The question is at which biaxial strain in the (001) plane the volume per atom of Cs2RbBiF6 (Fm-3m) reaches 25.5 Å³, within 0.1 Å³. Calculations with PET-OMat-S in UPET provide the answer. Calculations are available only at -0.8, 0, +0.8 and +1.6 %, so the search is confined to these settings.

The first calculation, at -0.8 %, gives 24.4 Å³.

It is known that stretching a crystal usually gives it more volume. As the result so far was too low, the search continued with 0 %, yielding 24.8 Å³.

A straight line through the last two results reaches the target at about +1.40 %. The nearest available setting is +1.6 %, which gives 25.4 Å³.

The result of 25.4 Å³ at +1.6 % lies within the tolerance, and the search ends after three runs.